I ran PBEsol in VASP to find the biaxial strain in the (001) plane at which SiGeO4 (P-42_1m) reaches a density of 5.193 g/cm³. The tolerance was 0.010 g/cm³. At the moment the only settings I can compute are -1.2, 0, +1.2 and +2.4 %.

The first run, at 0 %, gives 5.289 g/cm³. Right now the value is too high. Since stretching a crystal usually lowers its density, I moved to +1.2 %. The value there is 5.198 g/cm³. That result meets the target within the tolerance. No further runs are needed.